Among 9 crystals of space group Cm, one with a transverse speed of sound of 4.122 km/s (tolerance 0.100 km/s) is sought. Each candidate is calculated in turn at the PET-OMAD-S level in UPET.

Values of volume per atom for each candidate, from earlier calculations, are listed below.

```json
[
  {"candidate": "MgHfAl4N6", "volume per atom (Å³)": 11.4},
  {"candidate": "ZrHfTi2MoN5", "volume per atom (Å³)": 10.4},
  {"candidate": "Cs3RbPd2C4", "volume per atom (Å³)": 27.6},
  {"candidate": "Cu2HgGeTeSeS2", "volume per atom (Å³)": 22.2},
  {"candidate": "Ga2In4As3N3", "volume per atom (Å³)": 19.5},
  {"candidate": "ZnCd3Se4", "volume per atom (Å³)": 26.6},
  {"candidate": "Zn3CdSe4", "volume per atom (Å³)": 23.8},
  {"candidate": "ZrHfTi2Si8", "volume per atom (Å³)": 15.0},
  {"candidate": "Al4SbAs2P", "volume per atom (Å³)": 23.6}
]
```

Among crystals of space group Cm, a larger volume per atom has mostly been found together with a lower transverse speed of sound in earlier results. This trend is used to select candidates.

The search starts with MgHfAl4N6, which gives 4.254 km/s.

Too high. Moving to a larger volume per atom, the next run is ZrHfTi2Si8 (volume per atom 15.0 Å³), with a result of 4.172 km/s.

This is the required crystal. The search is complete after two runs.